Goal: a Fermi velocity of 1.81 ×10⁵ m/s, to within 0.20 ×10⁵ m/s. The candidates are 12 crystals of space group P-6m2. r2SCAN+rVV10 calculations in VASP are run for one at a time. For every candidate, the mean atomic mass is known in advance:

```
candidate  mean atomic mass (u)
SiSn2C                    69.38
NiIrRu2                  113.26
SiGe2C                    46.34
TaInSe2                  113.43
GaBPN                     31.38
ZnGeN2                    41.51
ScBN2                     20.95
TaInS2                    89.97
Ag3Pd                    107.51
NiPtRu2                  113.98
AlBSb2                    70.33
Zn3Pd                     75.64
```

We can use a trend here. Earlier results for crystals of space group P-6m2 show that the Fermi velocity is mostly higher where the mean atomic mass is higher. This points to the next candidate. First up: TaInS2, with a Fermi velocity of 5.35 ×10⁵ m/s. That is too high. So a crystal with a lower mean atomic mass comes next: GaBPN, whose mean atomic mass is 31.38 u. It gives 3.08 ×10⁵ m/s. Too high. We move to a lower mean atomic mass and pick ScBN2 (20.95 u). The result is 1.81 ×10⁵ m/s. This is within the tolerance. It is the crystal we were looking for.